The goal is to find, among 8 crystals that contain zinc, one with a minimum direct gap of 4.953 eV to within 0.100 eV. We compute the minimum direct gap candidate by candidate, using r2SCAN in VASP 6.6.1. For the structures, we used ones already relaxed with PBE, a separate method from the one used here.

Already known for each candidate is its mean atomic mass, shown below.

```json
[
  {"candidate": "MgZn3O4 (R3m)", "mean atomic mass (u)": 36},
  {"candidate": "Mg3ZnS4 (Cm)", "mean atomic mass (u)": 33},
  {"candidate": "MgZnAl4O8 (F-43m)", "mean atomic mass (u)": 23},
  {"candidate": "BaZnPF (P4/nmm)", "mean atomic mass (u)": 63},
  {"candidate": "Zn5TeSe4 (I-4m2)", "mean atomic mass (u)": 77},
  {"candidate": "MgZnO2 (P4/mmm)", "mean atomic mass (u)": 30},
  {"candidate": "Li2ZnCdP2 (P-4m2)", "mean atomic mass (u)": 42},
  {"candidate": "ZnPdPb2O6 (R3)", "mean atomic mass (u)": 68}
]
```

Going by earlier results for crystals that contain zinc, those whose mean atomic mass is higher mostly have a minimum direct gap that is smaller. That steers the next pick.

1. Starting with Mg3ZnS4, we get a minimum direct gap of 3.390 eV.
2. This undershoots. The search turns to MgZnAl4O8, whose mean atomic mass is lower at 23 u. The result is 5.008 eV.

Here we have it: this crystal is the one we wanted.